Volume per atom of TaW6 (I4/mmm) as a function of biaxial strain in the (001) plane

Calculations with PBE in VASP locate the biaxial strain in the (001) plane that brings the volume per atom of TaW6 (I4/mmm) to 16.10 Å³, within 0.03 Å³. The runs are restricted to -1.5, -0.75, 0, +0.75 and +1.5 %.

At +0.75 % the result is 16.56 Å³.

The result is too high, and because stretching a crystal usually gives it more volume, the correction points toward 0 %. The run there gives 16.41 Å³.

A linear estimate places the target at about -1.55 %. The run at the nearest setting, -1.5 %, yields 16.12 Å³.

This meets the target within the tolerance and concludes the search.